The transverse strain of Ga4Sb3As (Amm2) as a function of strain along [010] under uniaxial stress

The task is to find the strain along [010] under uniaxial stress at which Ga4Sb3As (Amm2) has a transverse strain of 0.12 %, to within 0.02 %. Calculations with PBE, run in the unnamed code, are used for this. Runs can be carried out at -1, -0.5, +0.5 and +1 %, and at no other setting.

At +1 %, the starting point, the result is −0.22 %. The current value is too low, and a crystal that is stretched in one direction usually shrinks across it. Accordingly, +0.5 % is chosen next. It gives −0.11 %. A straight line through the last two points puts the target near −0.55 %. We run at −0.5 %, the nearest available setting, and obtain 0.11 %. The result lies within the tolerance of the target value, and the search stops after three runs.